## Biaxial strain in the (001) plane as a control parameter for the volume per atom of RuSi (CsCl type)

The question addressed here is the biaxial strain in the (001) plane needed for the volume per atom of RuSi (CsCl type) to reach 12.188 Å³ within 0.040 Å³. It is answered by PBEsol calculations run in GPAW 26.7.0. Calculations are available only at -2, -1, 0, +1 and +2 %.

The search starts at 0 %, where the result is 12.382 Å³.

It is known that stretching a crystal usually gives it more volume. Given a result that is too high, the search continued with -1 %, which gave 12.211 Å³.

The result is close enough to 12.188 Å³ to lie within the tolerance, so the search stops here.